### Reaching a wanted volume per atom in Ti4CN3 (R-3m): a scan of the biaxial strain in the (0001) plane

For Ti4CN3 (R-3m), the biaxial strain in the (0001) plane is varied until the volume per atom reaches 8.880 Å³ within 0.020 Å³, with each run calculated by GFN1-xTB in tblite 0.8.0. At settings other than -4.5, -3, -1.5 and 0 %, no runs could be done.

Starting at 0 % gives a value of 9.357 Å³. Up to this point the value was too high. It is known that stretching a crystal usually gives it more volume, so the search moved to -1.5 % and obtained 9.195 Å³. A straight line through the last two runs reaches the target at about -4.4 %. The nearest available setting is -4.5 %, which gives 8.869 Å³. The result lies close enough to 8.880 Å³ to count as a match, and the search stopped here.